Using LAMMPS 22 Jul 2025 with EAM, the search determines the biaxial strain in the (111) plane at which the mean nearest-neighbour distance of TaMo (CsCl type) equals 2.755 Å, within a tolerance of 0.002 Å. The available settings are 0, +0.5, +1 and +1.5 %, and runs at any other setting are not possible.

A first calculation at 0 % yields 2.790 Å. With the starting setting at the edge of what is available and its result above the target, the search can only proceed in one direction. It moves to +0.5 %, where the calculation returns 2.778 Å.

A straight line through the last two runs reaches the target at about +1.46 %. The nearest available setting is +1.5 %, which gives 2.756 Å. With this, the target of 2.755 Å is met within the tolerance, and no further runs are needed.

All of these runs are collected in the following table, in the sequence in which they were carried out.

```
strain (%)  mean nearest-neighbour distance (Å)
0                                         2.790
0.5                                       2.778
1.5                                       2.756
```